**MgPbBi2 (P4/mmm): finding the biaxial strain in the (001) plane that gives the wanted strain normal to the plane**

For MgPbBi2 (P4/mmm), which biaxial strain in the (001) plane gives a strain normal to the plane of 2.949 %? A result within 0.300 % counts. We find out with PBEsol in GPAW. Pick from -2.4, -1.2, +1.2 and +2.4 %. Those are the only settings we can run.

First run: at +2.4 %, we get -2.754 %. With the value too low, we look to what we know: a crystal that is stretched in a plane usually gets thinner across it. This points to -1.2 %, which gives 1.196 %. From the last two runs, a linear estimate puts the target at about -2.8 %. We take -2.4 %, the closest available. It gives 2.823 %. Good, that is within the tolerance. No more runs are needed.